We want the pressure at which the volume per atom of GaP (R-3m) comes to 19.0 Å³, give or take 0.1 Å³. Calculations with MACE-MPA-0 in MACE should tell us. Keep in mind that the calculations can only be done at 0, 4, 8 and 12 GPa.

We start at 0 GPa and get 20.6 Å³. So far the result is too high. We know that pressure lowers the volume per atom, so that points to 8 GPa as the next setting. It gives 19.0 Å³. That result is within the tolerance, which wraps up the search after two runs.